Crystals of two elements screened for a target density

Task: among 10 crystals of two elements, find one with a density of 4.015 g/cm³ ± 0.200 g/cm³. Candidates are calculated one by one with r2SCAN+rVV10 in VASP 6.6.1.

For every candidate the mean atomic mass is known beforehand. It is given below.

```
candidate           mean atomic mass (u)
CdSe (wurtzite)                       96
Al2O3 (Pnnm)                          20
NbP (Cmcm)                            62
SnTe (CsCl type)                     123
Al2O3 (R-3c)                          20
InAs (zinc blende)                    95
H4C (P-42_1c)                          3
CaO (CsCl type)                       28
MgO (rock salt)                       20
GaN (zinc blende)                     42
```

In earlier results for crystals of two elements, the density is mostly higher where the mean atomic mass is higher. This was taken as a guide for the search among crystals of two elements.

For NbP, taken first, the density is found to be 6.709 g/cm³. Too high. Next is H4C, whose mean atomic mass is lower (3 u). Result: 0.600 g/cm³. A straight line through the last two results puts the target at a mean atomic mass of about 36 u. Of those left, GaN comes nearest (42 u) and gives 6.114 g/cm³. Linear estimate: mean atomic mass about 27 u. The closest remaining candidate is CaO, at 28 u. Result: 3.819 g/cm³. This matches the target within the tolerance, and the search ends with this crystal.